## Worked example: searching crystals that contain vanadium for a target shear modulus

The task: among 13 crystals that contain vanadium, find one with a shear modulus of 195 GPa, give or take 5 GPa. Each candidate is calculated separately with PET-OMAD-S, using UPET.

We start from the formation energy of the candidates, which earlier calculations provide:

```
candidate  structure  formation energy (eV/atom)
VWN2            Imm2                      -0.961
TiVW2N2         Imm2                      -0.745
V2WN3          P-62c                      -1.147
VZn2InAs4        I-4                      -0.020
V2Al          I4/mmm                      -0.145
TaV5N6         P-62m                      -1.289
YNb5VSn6        Cmm2                      -0.354
Ta2VC3         P-3m1                      -0.614
VW2MoSi8         P-1                      -0.513
V3B3N8           P-6                      -0.716
VW3Si8          P2/m                      -0.475
VAl3          I4/mmm                      -0.269
TiVSi4          Amm2                      -0.541
```

This trend holds for crystals that contain vanadium in earlier results: a higher formation energy mostly comes with a lower shear modulus. It helps us decide which candidate to try.

We start with VW2MoSi8, which gives 159 GPa. Since the result is too low, TiVW2N2 comes next. Its formation energy of -0.745 eV/atom is lower. The calculation gives 118 GPa. Contrary to what we expected, TiVW2N2 is further from the target. Clearly, more than the formation energy matters. Being below the target, the result points to a lower formation energy. For V2WN3 (formation energy -1.147 eV/atom), the calculation gave 226 GPa. From the last two results, a straight line points to a formation energy of about -1.032 eV/atom. Among those left, VWN2 is closest with -0.961 eV/atom. The calculation gives 197 GPa. The result is close enough, so the search can stop here with this crystal.